The task in this entry is to find the share of Si replaced by Ge at which the mean nearest-neighbour distance of Si (diamond) comes to 2.383 Å, with a tolerance of 0.004 Å. I use PBE in GPAW 26.7.0. Calculations can be done at 0, 12.5, 50, 87.5 and 100 % and at no other settings.

I start at 50 % and obtain 2.430 Å. The value is above the target. A single run does not tell me the direction, so I try 12.5 % next and get 2.380 Å. This meets the target of 2.383 Å within the tolerance, so no further run is needed.